In this protocol the biaxial strain in the (0001) plane is varied until the strain normal to the plane of NbWS4 (P-6m2), calculated with PBE+D3(BJ) in the unnamed plane-wave code, matches −0.095 % within 0.020 %. Within the present set of calculations, the setting can take only the values -1, -0.5, +0.5 and +1 %, and values in between are not accessible.

We begin at +1 %, where the calculation yields −0.200 %.

As the current result is too low and a crystal that is stretched in a plane usually gets thinner across it, the search continues on the side this indicates, with −0.5 %. That run gives 0.094 %.

The linear estimate from the last two runs places the target at roughly +0.46 %, so the next run is made at +0.5 %, the nearest setting available. It gives −0.098 %.

The result therefore agrees with the target of −0.095 % within the tolerance, and no further runs are needed.